At what pressure does WMoS2O2 (P-6m2) reach a lattice parameter a of 2.944 Å, within 0.001 Å? To find out, I run calculations with PBE+D3(BJ) in VASP. The calculations can be set up at 0, 2, 4 and 6 GPa, and at no other settings.

At 0 GPa the result is 2.973 Å. The value so far is too high. Since pressure usually shortens the lattice parameters, the next run moves to 2 GPa, which gives 2.962 Å. The straight line through the two latest points crosses the target at roughly 5.3 GPa. At 6 GPa, the nearest setting, the value is 2.944 Å. The result is within the tolerance, so no further runs are needed. The search took three runs in total.